Worked example: tuning the basal-plane lattice thermal conductivity at 300 K of B2SbAs (P-4m2) through the pressure

Problem: at which pressure does the basal-plane lattice thermal conductivity at 300 K of B2SbAs (P-4m2) reach 359 W/(m K), within 3 W/(m K)? We answer this with PBEsol calculations in Quantum ESPRESSO 7.5. Calculations are available only at the following settings: 0, 4, 8 and 12 GPa.

The first run, at 0 GPa, gives 335 W/(m K). Since the opening run sat at an end of the available settings and fell short of the target, the search can move in one direction only. The next candidate is 4 GPa, which yields 360 W/(m K). Since this result is within the tolerance of the target, no further run is needed. For exactly 359 W/(m K), interpolation between the runs gives about 3.84 GPa.